**A crystal with a set minimum direct gap, chosen from crystals of four elements**

The minimum direct gap of 10 crystals of four elements is calculated one by one with PBE in VASP until one comes within 0.08 eV of 1.79 eV.

The following table lists the formation energy of each candidate, taken from earlier calculations.

```
candidate    structure  formation energy (eV/atom)
AlGa3As2P2         R3m                       -0.41
ZrSnPb2O6           Cm                       -1.95
Na3TaNb2O9       P-3m1                       -2.57
Y2AlBiO6         Fm-3m                       -2.17
Sn2Pb5Se2S5        R3m                       -0.51
Mg4SnTeSe4         R3m                       -0.98
ZrHfSi2O8         Pmmm                       -2.76
Sc3Ga3WO12          R3                       -2.53
Ca2Hf3PbO9      P4/mmm                       -3.03
Si2GeSn3O12         P1                       -1.85
```

Since earlier results for crystals of four elements show that those with a higher formation energy mostly have a smaller minimum direct gap, the formation energy of each candidate offered a guide to where its minimum direct gap would lie.

1. The first candidate is Sn2Pb5Se2S5, and its minimum direct gap comes out as 0.16 eV.
2. The result lies below the target. The next candidate therefore has a lower formation energy: Y2AlBiO6, at -2.17 eV/atom, which gives 1.74 eV.

The search ends here, as this crystal is the one that was looked for.